The task is to find the share of In replaced by Ga giving In4SbP3 (P-43m) a density of 4.905 g/cm³, to within 0.020 g/cm³. Runs are done with PBEsol+D3(BJ)-ATM in the unnamed code. Runs are possible only at 0, 25, 50, 75 and 100 %.

The first run, at 50 %, gives 5.043 g/cm³. Too high. One point gives no direction, so the second run is at 0 %, giving 5.224 g/cm³. Wrong direction. We switch to the other side, 100 %, and get 4.768 g/cm³. The last two runs, joined by a straight line, point to about 70 %. The nearest setting available is 75 %, which gives 4.916 g/cm³. This is close enough to the target, and the search ends after four runs.